# Matching a wanted maximum zone-centre phonon frequency without LO shift within a set of crystals that contain lead

Among 11 crystals that contain lead, we look for one with a maximum zone-centre phonon frequency without LO shift of 418.3 cm⁻¹, to within 20.0 cm⁻¹. Calculations use PET-MAD-S 1.6 in UPET 0.3.1, one candidate per run.

Earlier calculations give the following values of bulk modulus for the candidates:

```
candidate   structure  bulk modulus (GPa)
Ca3PbF8        P4/mmm               81.14
Zr2Pb2N3F3       Pmmm              124.78
Si4PbC5           R3m              176.78
SrZr2PbS6        Pmm2               49.69
GeSn6Pb9          R3m               36.32
CaZrAg2Pb2      P-62m               68.37
Mg2Pb       CdI2 type               38.51
Ge7Pb3             Cm               48.44
Co2NiPbO4        P2/m              189.86
HgPbF3            R3c               44.93
Ag4PbP10          R3m               58.66
```

We choose candidates with one rule in mind: in earlier results for crystals that contain lead, those with a higher bulk modulus mostly had a higher maximum zone-centre phonon frequency without LO shift.

The first candidate is CaZrAg2Pb2, with a maximum zone-centre phonon frequency without LO shift of 219.5 cm⁻¹.

The result is below the target, which points to a crystal with a higher bulk modulus. For Zr2Pb2N3F3, with a bulk modulus of 124.78 GPa, the value obtained is 795.3 cm⁻¹.

Following a straight line through the last two points, we look for a bulk modulus near 87.85 GPa. That leads to Ca3PbF8 (81.14 GPa), with a result of 424.2 cm⁻¹.

The result is close enough to 418.3 cm⁻¹, so we have found the crystal we were after.